To find a crystal among 13 crystals that contain oxygen whose elastic constant C11 equals 315.0 GPa within 10.0 GPa, we calculated the elastic constant C11 candidate by candidate using MACE-MPA-0 in MACE. The table below lists the formation energy of each candidate, as known from earlier calculations.

| candidate | structure | formation energy (eV/atom) |
|---|---|---|
| Ba3Ga2O6 | I4/mmm | -2.422 |
| CaZnO2 | P3m1 | -2.194 |
| Mg2Ga3InO8 | R-3m | -2.199 |
| Ba3CaN2O | P4/mmm | -0.996 |
| LaYAl2O6 | P4/mmm | -3.397 |
| BaSrRu2O6 | P4/mmm | -1.877 |
| Cs2INO8 | I-4m2 | -0.693 |
| HgGeO3 | R-3c | -1.071 |
| CdGeO3 | R-3c | -1.477 |
| CaIrSO2 | P4/mmm | -1.126 |
| KLiNb2O6 | R3m | -2.575 |
| LuScAl2O6 | Fm-3m | -3.155 |
| TaNbO4 | P-42_1m | -2.701 |

Earlier results for crystals that contain oxygen link a higher formation energy to a lower elastic constant C11 in most cases, and this tendency served as a guide in choosing among them.

The initial calculation, for KLiNb2O6, gives 186.4 GPa.

This is below the target, so we turned to a crystal with a lower formation energy, namely LaYAl2O6 (-3.397 eV/atom), which gives 333.6 GPa.

Going by a linear estimate through the last two results, the target lies at a formation energy near -3.293 eV/atom. Among the remaining crystals, LuScAl2O6 is closest with -3.155 eV/atom, and it gives 405.9 GPa.

Unexpectedly in light of the rule of thumb, LuScAl2O6 brings the value further from the target, implying that more than the formation energy is involved. We then continued the search. As the value lies above the target, the search continued with TaNbO4, which has a higher formation energy of -2.701 eV/atom and gives 307.5 GPa.

This candidate is accordingly the crystal in question, which brought the search to an end.